# Target minimum optical phonon frequency among crystals of three elements

Which of 8 crystals of three elements has a minimum optical phonon frequency of 126.7 cm⁻¹, to within 2.0 cm⁻¹? Calculations with PET-OMAD-S in UPET 0.3.1, one candidate at a time, answer this.

We already have the bulk moduli of all the candidates from earlier work:

| candidate | structure | bulk modulus (GPa) |
|---|---|---|
| Pt2RhTe6 | C2/m | 63.4 |
| LaCuO2 | R-3m | 115.0 |
| NbMoSi | P-62m | 203.0 |
| Al3As2P | I-4m2 | 72.0 |
| AgPtIr3 | R3m | 269.7 |
| ScCuAs2 | P4/nmm | 99.2 |
| Zr3Ti4N7 | C2/m | 248.1 |
| La2CdPb | Amm2 | 45.4 |

Among crystals of three elements, a higher bulk modulus has mostly gone with a higher minimum optical phonon frequency in earlier results. We use this to choose the next candidate.

The search begins with NbMoSi, giving 109.9 cm⁻¹. Too low, then, so we look for a higher bulk modulus and pick Zr3Ti4N7 (248.1 GPa). The result is 127.3 cm⁻¹. This crystal is the one sought, which ends the search after two runs.